# Target volume per atom of Ni3Au3Sn2 (R-3m): determination of the required biaxial strain in the (10-10) plane

Sought is the biaxial strain in the (10-10) plane at which Ni3Au3Sn2 (R-3m) has a volume per atom of 16.00 Å³, within 0.01 Å³. Calculations with PBEsol in the unnamed plane-wave code are used. Calculations can be carried out only at 0, +1, +2 and +3 %.

Starting at 0 %, the result is 15.84 Å³.
It is known that stretching a crystal usually gives it more volume. With the current value too low, +1 % was therefore chosen next, and 15.90 Å³ was obtained.
A straight line through the last two runs reaches the target at about +2.7 %. The nearest available setting is +3 %, which gives 16.13 Å³.
A linear estimate from the last two runs puts the target near +1.9 %. At +2 %, the closest setting available, 16.00 Å³ is obtained.
This is within the tolerance, and the search ends.